A crystal with a surface energy of 1.481 J/m² within 0.040 J/m² is sought among 11 films that contain indium. The calculations, performed one candidate at a time, employ PET-MAD-S 1.6 in UPET. For each candidate, the mean nearest-neighbour distance has been determined in earlier calculations. These values are collected below.

```
candidate           crystal structure    film  mean nearest-neighbour distance (Å)
In2O3(0001)                      R-3c  14.6 Å                                2.092
GaInSbAs(100)                    Pmm2  10.9 Å                                2.594
AlIn6(110)                       C2/m   9.6 Å                                2.935
Ga3InSb2As2(11-20)               P3m1  10.7 Å                                2.530
GaInN2(100)                    Pmn2_1   8.4 Å                                1.954
AlIn2As3(100)                    Imm2   6.3 Å                                2.512
GaIn3Te2Se2(100)                   C2   4.1 Å                                2.664
GaIn2AsP2(010)                     Cc  12.3 Å                                2.435
Y2Sc2InN5(010)                   Immm   9.3 Å                                2.249
Al2InAs3(100)                   I-4m2   6.1 Å                                2.485
Al2InN3(11-20)                   P3m1   8.1 Å                                1.885
```

Among films that contain indium, previous calculations indicate that a larger mean nearest-neighbour distance generally accompanies a lower surface energy, and the selection is made accordingly.

The search starts with Ga3InSb2As2(11-20), which gives 0.400 J/m². The value lies below the target. The next candidate, Al2InN3(11-20), has a smaller mean nearest-neighbour distance of 1.885 Å and gives 1.744 J/m². A straight line through the last two results places the target at a mean nearest-neighbour distance of about 2.011 Å. Among the remaining candidates, GaInN2(100) (1.954 Å) comes closest and gives 1.461 J/m². This crystal is therefore the one sought, and the search ends after three runs.